### Adjustment of the minimum direct gap of HfTiO4 (Pc) by variation of biaxial strain in the (001) plane

For HfTiO4 (Pc), the biaxial strain in the (001) plane was sought at which the minimum direct gap equals 2.879 eV to within 0.005 eV, using CP2K with PBE. Only the settings -1, -0.5, 0, +0.5 and +1 % can be used for the runs.

Starting at 0 % gave 2.907 eV. Being above the target, this value calls for a second run to show which way to go. At −0.5 %, 2.932 eV was obtained. Joining the last two results by a straight line puts the target at roughly +0.56 %. At +0.5 %, the nearest available setting, the result was 2.881 eV. The required value of 2.879 eV is reproduced within the tolerance. No further settings were tried.